## A search for a target mean nearest-neighbour distance of NbN (WC type) by adjusting the shear strain between [0001] and [1-100]

The aim is to find the shear strain between [0001] and [1-100] at which the mean nearest-neighbour distance of NbN (WC type) reaches 2.2373 Å, within 0.0010 Å. Calculations with PET-MAD-S 1.6 in UPET 0.3.1 are used to answer this. The choice is limited to 0, +0.75, +1.5 and +2.25 %, because runs were possible only at these settings.

The first run, at +1.5 %, gives 2.2183 Å. This is too low, and one run does not show which way to go, so a second run is made at +2.25 %. It gives 2.2105 Å.

The last two runs give a linear estimate of about -0.33 %. The nearest setting to this is 0 %, where the result is 2.2369 Å. The result lies close enough to 2.2373 Å to count as a match, and the search stopped here.